Find, with CHGNet 0.3.0+D3(BJ) in the chgnet package, the biaxial strain in the (010) plane that gives WMo3Se8 (Pmm2) a mean nearest-neighbour distance of 2.5419 Å within 0.0009 Å. The search is restricted to the settings -1.5, -0.75, 0, +0.75 and +1.5 %.

First, at 0 %, the result is 2.5335 Å. Stretching a crystal usually moves its atoms apart. With the value too low, the search moves to +1.5 %, which gives 2.5420 Å. This lies within the tolerance. Done after two runs.